Search among crystals that contain phosphorus for a given mean nearest-neighbour distance

Target: a mean nearest-neighbour distance of 1.98 Å, within 0.04 Å, among 13 crystals that contain phosphorus. Each candidate is calculated in turn with LAK in VASP.

The mean atomic mass of each candidate is already known and is listed below.

\begin{tabular}{lr}
\hline
candidate & mean atomic mass (u) \\
\hline
In4SbAs2P (P-42m) & 95.23 \\
AlBP2 (P-4m2) & 24.93 \\
BiPO4 (Cmcm) & 50.66 \\
Ga4As3P (P-43m) & 66.83 \\
Li5PS4Cl2 (Amm2) & 22.07 \\
AlBPN (Pmc2\_1) & 20.69 \\
K4CdP2 (R-3m) & 47.25 \\
GaAlP2 (P-4m2) & 39.66 \\
Al4As3P (P-43m) & 45.46 \\
In4SbAs2P (Cm) & 95.23 \\
AlIn3As2P2 (Pmm2) & 72.90 \\
MoP (NiAs type) & 63.46 \\
BP (wurtzite) & 20.89 \\
\hline
\end{tabular}

The choice was guided by earlier results for crystals that contain phosphorus: where the mean atomic mass is higher, the mean nearest-neighbour distance is mostly larger as well.

1. A first calculation, for MoP, gives 2.48 Å.
2. Too high. Next comes Li5PS4Cl2, whose mean atomic mass is lower (22.07 u). Result: 2.22 Å.
3. Above target, so the next candidate has a lower mean atomic mass: AlBPN at 20.69 u, giving 1.79 Å.
4. The result is too low, so a crystal with a higher mean atomic mass is taken next: BP, with 20.89 u. It gives 1.97 Å.

With 1.97 Å, BP meets the target. This took four runs.